The aim is to find the pressure at which the volume per atom of KNaFeF4 (I4mm) reaches 14.77 Å³, within 0.10 Å³. Calculations with PET-OMat-S in UPET are used to answer this. The choice is limited to 0, 3, 6, 9 and 12 GPa, because runs were possible only at these settings.

The search begins at 0 GPa, and the result there is 15.61 Å³. Up to this point the value was too high. It is known that pressure lowers the volume per atom, so the search moved to 6 GPa and obtained 13.99 Å³.

A straight line through the last two runs reaches the target at about 3.1 GPa. The nearest available setting is 3 GPa, which gives 14.71 Å³. The difference from the target is within the tolerance, and the search was complete after three runs.